Search among crystals of space group P6_3/mmc for a target maximum zone-centre phonon frequency without LO shift

We have been working through 8 crystals of space group P6_3/mmc to find one with a maximum zone-centre phonon frequency without LO shift of 790.42 cm⁻¹, within 20.00 cm⁻¹, by calculating the maximum zone-centre phonon frequency without LO shift of each candidate in turn with PBEsol in the unnamed code. Earlier calculations have already given the volume per atom for every candidate, and these values are collected in the following table.

```
candidate  volume per atom (Å³)
Ge                        22.82
ScAl3C3                   11.50
Sn                        34.89
AlAgS2                    19.27
ScGa3C3                   11.91
AlAgSe2                   22.75
ScTl3C3                   16.64
AlAgO2                    10.96
```

For crystals of space group P6_3/mmc, previous results indicate that the maximum zone-centre phonon frequency without LO shift tends to be lower where the volume per atom is larger, and the choice of the next candidate followed this trend.

The first candidate was AlAgS2, whose maximum zone-centre phonon frequency without LO shift came out as 490.33 cm⁻¹. That was lower than wanted, so the search continued with AlAgO2, which has a smaller volume per atom at 10.96 Å³. Its result was 782.15 cm⁻¹. With this result the sought crystal had been found, and no further candidates were examined.